# Finding the pressure that gives GaCuSeO (R3m) a prescribed lattice parameter c

For GaCuSeO (R3m), the lattice parameter c depends on the pressure. The aim is to find the setting that gives 18.1674 Å within a tolerance of 0.0100 Å, and MACE-MPA-0 calculations in MACE are used for this. Only a limited set of settings is available for the calculations, namely 0, 1.5, 3 and 6 GPa.

At 3 GPa, the calculation yields 17.9833 Å. It is known that pressure usually shortens the lattice parameters. With the current value too low, the setting is therefore moved to 0 GPa, and 18.1705 Å is obtained. This is within the tolerance, and the search is ended.